### Tuning Zn3CuSn2 (Pmm2) to a chosen volume per atom by varying the biaxial strain in the (100) plane

This search asks which biaxial strain in the (100) plane gives Zn3CuSn2 (Pmm2) a volume per atom of 18.395 Å³, within 0.030 Å³. The calculations are done with LDA in SIESTA 5.4.2. Runs can be done at 0, +0.5, +1 and +1.5 %, but not at any setting in between or beyond.

We start at 0 % and get 18.020 Å³. The current result is too low. Given that stretching a crystal usually gives it more volume, the setting +1 % is the sensible next step, and it yields 18.314 Å³. A straight line through the last two runs reaches the target at about +1.28 %. The nearest available setting is +1.5 %, which gives 18.466 Å³. Between +1 % and +1.5 %, two neighbouring settings, the result crosses the target of 18.395 Å³, yet neither result is close enough to count. The best we can offer is +1.5 %, which gives 18.466 Å³. Linear interpolation places the target near +1.27 %.